How the strain along [100] under uniaxial stress sets the uniaxial stress of Cu2SiS3 (Cmc2_1)

Suppose we need the uniaxial stress of Cu2SiS3 (Cmc2_1) to be 1.764 GPa, to within 0.200 GPa. At which strain along [100] under uniaxial stress does that happen? Calculations with r2SCAN+rVV10 in the unnamed plane-wave code can tell us. Before you choose, check which settings are available. The calculations exist only for -2, -1, +1 and +2 %.

Our first try is at -1 %, and it gives -1.093 GPa.
So far the value is too low. Since more stretching needs more tensile stress, the next setting should lie on the side this points to, so we try +2 %. It gives 2.147 GPa.
Since the results at -1 % and +2 % fall on either side of the target, +1 % is a sensible next step. It gives 1.074 GPa.
Neighbouring settings +1 % and +2 % bracket the target of 1.764 GPa, yet neither comes within the tolerance, so no setting works here. Of the two, +2 % comes closest, giving 2.147 GPa. Drawing a straight line between the two results, we would reach the target at about +1.6 %.